For CdPbTeSe (R3m), the pressure giving a lattice parameter c of 20.434 Å within 0.030 Å is located with PBEsol calculations in GPAW. Runs exist for 0, 1.5, 3, 4.5 and 6 GPa and for no other setting.

A first run at 0 GPa gives 20.812 Å. The current value is too high, and pressure usually shortens the lattice parameters. Accordingly, 3 GPa is tried next and yields 20.451 Å. At 3 GPa, the result of 20.451 Å meets the target. The search took two runs.